Calculations with PBE, run in the unnamed code, are used here to find the share of Sb replaced by P that brings the volume per atom of InSb (I-4m2) to 28.30 Å³ within 0.60 Å³. The calculations can only be run at a fixed set of settings: 0, 33.3, 66.7 and 100 %.

Starting at 100 %, the calculation gives 26.48 Å³. A shortfall at the very edge of the range tells us where not to look. The search therefore continues on the one remaining side with 33.3 %, which returns 33.01 Å³. Drawing a straight line through the last two results points to roughly 81 %. The closest setting on offer, 66.7 %, yields 29.63 Å³. No available setting hits the target. Between the neighbouring settings 66.7 % and 100 %, the results bracket 28.30 Å³ without either being close enough. Of the pair, 66.7 % comes nearest, at 29.63 Å³. Drawing a straight line between the two results suggests the target would be met at about 81 %.

All the runs mentioned so far appear in the table below, listed in the order in which they were made.

```
share replaced (%)  volume per atom (Å³)
100                                26.48
33.3                               33.01
66.7                               29.63
```